### Matching a set mean nearest-neighbour distance within a group of crystals that contain selenium

The search looks among 10 crystals that contain selenium for one with a mean nearest-neighbour distance of 2.308 Å, within 0.030 Å. Each candidate is calculated in turn with PBEsol in VASP 6.6.1.

The mean atomic mass of each candidate is already known. It is listed below.

```
candidate,structure,mean atomic mass (u)
Pb2SeS,Imma,131.36
ZnCd4HgTe3Se3,Cm,111.28
AlGaIn2Se6,P-6m2,80.02
Li2FeSe3,Cmc2_1,51.11
KHgSe,C2/m,106.22
PtSn3Se2S6,C2,75.13
WSe3,P4/mbm,105.19
CdSiSeC,P3m1,57.87
PtPbTeSe,R3m,152.21
SrTiMnSe4,Imma,72.33
```

The search was guided by earlier results for crystals that contain selenium. In these, the mean nearest-neighbour distance is mostly larger where the mean atomic mass is higher.

The search starts with PtPbTeSe. The result is 2.759 Å.

This is too high. A crystal with a lower mean atomic mass is next. This is WSe3, with a mean atomic mass of 105.19 u. It gives 2.297 Å.

This crystal is therefore the one sought.